# Searching crystals of space group P6/mmm for a target volume per atom

The question here is which of 9 crystals of space group P6/mmm has a volume per atom of 16.33 Å³, within 0.20 Å³. The volume per atom is calculated with PBE in VASP, one candidate at a time.

The following table lists the known mean atomic mass of each candidate.

| candidate | mean atomic mass (u) |
|---|---|
| TmAl6Fe2Ge3 | 55.03 |
| Hf | 178.49 |
| GaC6 | 20.26 |
| HoMn6Sn6 | 92.83 |
| MgIn6Fe6 | 80.64 |
| ZrMn6Ga2Sn4 | 79.63 |
| HfFe6Si6 | 52.47 |
| NaNi3B | 41.98 |
| LuAlGa2Fe2 | 75.51 |

Among crystals of space group P6/mmm, a higher mean atomic mass has mostly gone with a larger volume per atom in earlier results. We use this to pick the next candidate.

The first candidate is NaNi3B, whose volume per atom comes out at 11.64 Å³.

Too low. Moving to a higher mean atomic mass, the search takes MgIn6Fe6, at 80.64 u, which returns 17.30 Å³.

A linear estimate from the last two results points to a mean atomic mass of about 74.01 u. The closest candidate left is LuAlGa2Fe2, at 75.51 u. It gives 15.82 Å³.

Since the value falls short of the target, ZrMn6Ga2Sn4 was taken next because of its higher mean atomic mass of 79.63 u. The result is 16.68 Å³.

The search ends here without a match. Judging by the results so far and the rule that guided the search, the crystal we are looking for should have a mean atomic mass between 75.51 u and 79.63 u, but none of the candidates not yet computed falls in that range. The closest result came from ZrMn6Ga2Sn4, at 16.68 Å³.